Question: at what share of Cs replaced by Rb does the volume per atom of CsSnBr3 (cubic perovskite) reach 40.94 Å³, within 0.04 Å³? I answered this with SevenNet-0 calculations in SevenNet 0.13.0. The setting can only take the values 0, 33.3, 66.7 and 100 %.

At 100 % the result is 40.16 Å³. Too low at the extreme setting means the remaining settings are all on one side. The next run uses 33.3 % and returns 40.69 Å³. A straight-line estimate through the last two runs gives about 2 %. Running the nearest setting, 0 %, yields 40.97 Å³. That is within the tolerance of the target, so the search stops here after three runs.